This brief seeks the biaxial strain in its plane that brings the ionisation energy of SnSe (single layer) to 4.535 eV within 0.010 eV, using PW91 in PySCF. All structures were relaxed with PBE before these calculations. The choice of setting is confined to -0.75, 0, +0.75 and +1.5 %.

At 0 %, the first result is 4.449 eV.

The result falls short of the target. To find the direction, a second run is made at +0.75 %, which gives 4.532 eV. This is within the tolerance, so the search ends.